## Finding the biaxial strain in its plane at which ZrHfSnS6 (single layer) reaches a target ionisation energy

The task is to bring the ionisation energy of ZrHfSnS6 (single layer) to 7.352 eV, within 0.010 eV, by changing the biaxial strain in its plane. Each run is an HSE06 calculation in VASP. The structures used here come from an earlier relaxation with PBE. Only a fixed set of settings can be used. These are -1.2, 0, +1.2 and +2.4 %.

The first run, at +2.4 %, gives 7.434 eV. The first setting lies at the end of the range. Its value is too high. So the search continues on the one side that is left, with +1.2 %. This gives 7.352 eV. The result lies within the tolerance of the target value. We stop.